## Screening crystals that contain sulfur for a given minimum direct gap

This section identifies which of 14 crystals that contain sulfur reaches a minimum direct gap of 1.459 eV to within 0.100 eV. Each candidate is calculated in turn with SCAN in VASP 6.6.1. The calculations start from structures previously relaxed with PBEsol.

The mean atomic mass, known beforehand for all candidates, is given in the table below.

| candidate | structure | mean atomic mass (u) |
|---|---|---|
| In2CuPS2 | I-4m2 | 64.71 |
| ZrS2 | Pca2_1 | 51.78 |
| Cd5SeS4 | I-4m2 | 76.93 |
| KCSN | Pbcm | 24.29 |
| MgPb2Se2S | Immm | 104.78 |
| Mg2TeS | P3m1 | 52.07 |
| Cs2HgS2O6 | R-3m | 56.96 |
| Mg2SeS | R3m | 39.91 |
| Mg3Se2S | Imm2 | 43.82 |
| NaBS2 | P2_1/c | 24.48 |
| MgAl2Se2S2 | I4_1md | 42.90 |
| Zn5PbS6 | P3m1 | 60.54 |
| Pb5TeSe2S2 | I4mm | 138.57 |
| Sn4Se3S5 | Cm | 72.67 |

Earlier results for crystals that contain sulfur link a higher mean atomic mass to a smaller minimum direct gap in most cases, and the candidates are chosen accordingly. We start with Pb5TeSe2S2, which gives 0.463 eV. The value is too low. We therefore turn to MgPb2Se2S, whose mean atomic mass is lower at 104.78 u, and obtain 1.365 eV. The search is thus complete after two runs, with this crystal as the result.